Calculations with PBE, carried out in CP2K 2026.2, are used to find the biaxial strain in the (001) plane at which FePt (P4/mmm) has an in-plane stress of 4.61 GPa, to within 0.50 GPa. At settings other than -1.6, -0.8, +0.8 and +1.6 %, no runs could be done.

At +0.8 %, the first calculation yields 2.39 GPa.
The current result is too low, and more stretching needs more tensile stress. This fixes the side on which the next setting is chosen. At +1.6 % the calculation gives 4.40 GPa.
With this value the tolerance is met, and the search is complete.